**Indium-doped crystals: locating a crystal with a prescribed change in volume per atom**

From 13 indium-doped crystals, a crystal with a change in volume per atom of −0.80 %, within 0.20 %, was sought. Each candidate was calculated individually with PBEsol in Quantum ESPRESSO.

Values of the distance to the site's neighbours from earlier calculations are given for all candidates in the table that follows.

<table>
<tr><th>candidate</th><th>crystal structure</th><th>defect</th><th>mean distance to neighbours (Å)</th></tr>
<tr><td>Ge2SiN4</td><td>I-42d</td><td>In-doped, cell of 28 atoms</td><td>2.07</td></tr>
<tr><td>Cd2TeSe</td><td>R3m</td><td>In-doped, cell of 28 atoms</td><td>2.75</td></tr>
<tr><td>GeSnO4</td><td>Cmmm</td><td>In-doped, cell of 24 atoms</td><td>2.13</td></tr>
<tr><td>MgZn7O8</td><td>P3m1</td><td>In-doped, cell of 48 atoms</td><td>2.09</td></tr>
<tr><td>AlP</td><td>zinc blende</td><td>In-doped, cell of 32 atoms</td><td>2.51</td></tr>
<tr><td>Sr4LiMg</td><td>I422</td><td>In-doped, cell of 24 atoms</td><td>3.53</td></tr>
<tr><td>AlGa5P6</td><td>P3m1</td><td>In-doped, cell of 36 atoms</td><td>2.51</td></tr>
<tr><td>TiSnS4</td><td>I-4</td><td>In-doped, cell of 30 atoms</td><td>2.46</td></tr>
<tr><td>ZnCdSn2O6</td><td>R3</td><td>In-doped, cell of 40 atoms</td><td>2.17</td></tr>
<tr><td>CrO2</td><td>P4_2/mnm</td><td>In-doped, cell of 24 atoms</td><td>2.09</td></tr>
<tr><td>ZrCuSi2</td><td>P4/nmm</td><td>In-doped, cell of 32 atoms</td><td>2.81</td></tr>
<tr><td>ZnHgSe2</td><td>R3m</td><td>In-doped, −1% biaxial strain in the (0001) plane, cell of 28 atoms</td><td>2.60</td></tr>
<tr><td>NaTlO2</td><td>R-3m</td><td>In-doped, cell of 28 atoms</td><td>2.22</td></tr>
</table>

The choice was guided by earlier results for indium-doped crystals, in which a larger distance to the site's neighbours mostly went with a smaller change in volume per atom.

The first candidate was In-doped ZnHgSe2, for which the change in volume per atom came out as 0.71 %. The result was too high, so a crystal with a larger distance to the site's neighbours was chosen next: In-doped ZrCuSi2, with a distance to the site's neighbours of 2.81 Å. It gave 1.61 %. For In-doped ZrCuSi2, the value moved away from the target in spite of the rule of thumb. Other factors besides the distance to the site's neighbours evidently played a role, and further candidates were calculated. The next candidate, In-doped Sr4LiMg, was chosen for its larger distance to the site's neighbours of 3.53 Å, because the previous value was too high. It gave −0.70 %. This crystal met the requirement, and the search ended after three runs.